# Which of the sodium-doped crystals has the wanted substitution energy?

Here the question is which of 11 sodium-doped crystals reaches a substitution energy of 3.5 eV, within 0.2 eV. The candidates are calculated with MACE-MPA-0 in MACE, one at a time.

The table below lists the distance to the site's neighbours of each candidate, taken from earlier calculations.

| candidate | crystal structure | defect | mean distance to neighbours (Å) |
|---|---|---|---|
| Au | fcc | Na-doped, cell of 27 atoms | 2.937 |
| HfTi2C3 | P-3m1 | Na-doped, cell of 24 atoms | 2.365 |
| K2MgZnF6 | Fm-3m | Na-doped, cell of 30 atoms | 2.861 |
| K2TaNbO6 | Fm-3m | Na-doped, cell of 30 atoms | 2.838 |
| Ba2MgB6O12 | R-3 | Na-doped, cell of 42 atoms | 2.903 |
| Mg4ZrN4 | P-43m | Na-doped, cell of 36 atoms | 2.256 |
| ZrTiMoSi6 | P2 | Na-doped, cell of 36 atoms | 2.743 |
| K4HgP2 | R-3m | Na-doped, cell of 28 atoms | 3.562 |
| HfTiBN | R3m | Na-doped, cell of 28 atoms | 2.433 |
| SrCd2As2 | P-3m1 | Na-doped, +1.2% biaxial strain in the (0001) plane, cell of 30 atoms | 3.197 |
| GeTe | R3m | Na-doped, cell of 32 atoms | 3.146 |

Earlier results for sodium-doped crystals show that those with a larger distance to the site's neighbours mostly have a lower substitution energy, and this guides the choice of candidates.

First we calculate Na-doped HfTiBN and obtain 4.7 eV.

This is too high, so a crystal with a larger distance to the site's neighbours comes next: Na-doped ZrTiMoSi6, with 2.743 Å. It gives 3.6 eV.

This matches the target within the tolerance, so this crystal is the one we were looking for.